To find a crystal with a band gap of 4.33 eV (tolerance 0.20 eV) among 12 crystals of four elements, we calculated candidates individually with mBJ in VASP 6.6.1. All calculations were performed on structures relaxed beforehand with PBEsol. Each candidate's mean atomic mass, known in advance, appears in the table below.

| candidate | structure | mean atomic mass (u) |
|---|---|---|
| YScInN3 | P3m1 | 48 |
| Na2AlCoO4 | C2/m | 24 |
| AlGa2BN4 | Pm | 29 |
| CaMgZn4As4 | P2/m | 63 |
| Na2ZnSnO4 | C2/m | 37 |
| KInH2Se2 | Pm | 52 |
| AlGaSbP | P3m1 | 62 |
| MgZnPbS3 | P3m1 | 66 |
| Ta2Sn2Pb4O13 | Imm2 | 78 |
| SrLi2Ta2O7 | I4/mmm | 48 |
| Sr2ZrSnO6 | P4mm | 48 |
| Na2LiY3S6 | C2/m | 43 |

The choice of the next candidate was based on earlier results for crystals of four elements, in which a higher mean atomic mass mostly accompanies a smaller band gap.

For Na2ZnSnO4, the first candidate, the calculated band gap is 3.55 eV. The result falls short of the target. Moving to a lower mean atomic mass, we calculated AlGa2BN4 (29 u) and obtained 3.98 eV. Next, Na2AlCoO4 was chosen for its lower mean atomic mass of 24 u, since the previous value was too low. It yields 4.21 eV. Since its value matches the target of 4.33 eV within the tolerance, this crystal is the one that was looked for.